At which biaxial strain in the (001) plane does InCuAgSn (Pm) have a mean nearest-neighbour distance of 2.662 Å, within 0.002 Å? To find out, we run LDA calculations in CP2K at several settings. Calculations are available only at -2.4, -1.2, 0, +1.2 and +2.4 %, so the answer has to be chosen from among these settings.

We begin at +2.4 % and obtain 2.704 Å.

As the value we have is too high, we use the fact that stretching a crystal usually moves its atoms apart to decide where to go next. This points to +1.2 %, for which the calculation gives 2.691 Å.

The linear estimate from the last two runs is about -1.5 %, so the next run is at the nearest available setting, -1.2 %. It gives 2.669 Å.

Drawing a straight line through the last two results, we expect the target near -2.0 %. We therefore run at -2.4 %, the closest available setting, and obtain 2.662 Å.

This is within the tolerance, so the search ends here after four runs.